I want the biaxial strain in the (001) plane at which the density of Cu3SbTe4 (I-42m) reaches 5.98 g/cm³, within 0.01 g/cm³. I calculate it with PET-OMat-S in UPET 0.3.1. I can only run the calculation at 0, +1, +2 and +3 %.

I begin with +1 % and get 5.95 g/cm³. Current result: too low. Because stretching a crystal usually lowers its density, the next setting is 0 %. It gives 5.98 g/cm³. That is within the tolerance, so I stop here.